At which biaxial strain in the (10-10) plane does the volume per atom of Si2GeSn (R3m) equal 23.8 Å³, within 0.1 Å³? PBE calculations in GPAW are used to answer this. Runs are available at -3, -1.5, 0, +1.5 and +3 % and at no intermediate or further settings.

At 0 %, the first calculation gives 24.8 Å³. Because stretching a crystal usually gives it more volume, a value that is too high indicates which side to search. The next setting was -3 %, and the result was 23.8 Å³. This meets the target within the tolerance. The search stops here, with two runs made in total.